Among 16 crystals that contain gadolinium, a crystal with a density of 7.187 g/cm³ within 0.200 g/cm³ is sought. The candidates are calculated one after another with PBE in VASP.

The table below lists the known mean atomic mass of each candidate.

| candidate | mean atomic mass (u) |
|---|---|
| GdPtBi (half-Heusler) | 187 |
| GdInPb (P6_3/mmc) | 160 |
| GdGa2InO6 (Cm) | 51 |
| GdYAl4 (F-43m) | 59 |
| LiGd2ZnIn2 (P-6m2) | 103 |
| GdZnCu (Imm2) | 95 |
| Gd4SeSO4 (P2/m) | 80 |
| Gd3SbC (Pm-3m) | 121 |
| GdBi (rock salt) | 183 |
| GdYIn2O6 (Cm) | 57 |
| GdY2SbC (P4/mmm) | 94 |
| GdAlCu (P6_3/mmc) | 83 |
| Gd2YSbC (P4/mmm) | 107 |
| KGdTeSe (R3m) | 101 |
| GdYAl2O6 (R32) | 40 |
| Gd8Se3SO8 (P-3m1) | 83 |

Earlier results indicate that, within crystals that contain gadolinium, the density mostly rises with the mean atomic mass: those with a higher mean atomic mass have a higher density. The search was directed on this basis.

The first candidate is GdGa2InO6, for which a density of 6.484 g/cm³ is obtained.

The value is too low, and GdYAl4, having a higher mean atomic mass of 59 u, is therefore examined. It gives 4.786 g/cm³.

The rule of thumb is not borne out by GdYAl4, whose result lies further from the target. Factors other than the mean atomic mass are evidently involved, and further candidates are calculated. To raise the result, a crystal with a higher mean atomic mass is selected: Gd3SbC (121 u). Its calculation yields 8.391 g/cm³.

Linear estimation based on the previous two results points to a mean atomic mass of about 100 u. Accordingly, KGdTeSe, with 101 u, is calculated next, giving 5.011 g/cm³.

A straight line through the last two results places the target at a mean atomic mass of about 114 u. Of the remaining candidates, Gd2YSbC comes nearest (107 u) and gives 7.525 g/cm³.

This result is too high, so a crystal with a lower mean atomic mass is taken next: LiGd2ZnIn2, with a mean atomic mass of 103 u. It gives 7.116 g/cm³.

The target of 7.187 g/cm³ is reached within the tolerance, and the search was completed after six runs with this crystal.